You wanted to know what pressure brings the lattice parameter c of MoTeO6 (P4/mbm) to 7.4098 Å, give or take 0.0100 Å. I ran PBEsol calculations in GPAW to find out. The calculations can only be run at 0, 5, 10, 15 and 20 GPa.

A first calculation at 0 GPa came out at 7.5624 Å.

So far the value had come out too high. As pressure usually shortens the lattice parameters, the sensible next step was 5 GPa, and that run gave 7.5055 Å.

Fitting a straight line to the last two runs points to about 13.4 GPa. The run at 15 GPa, as close to that as the settings allow, gave 7.4107 Å.

That falls within the tolerance, so no further runs were needed.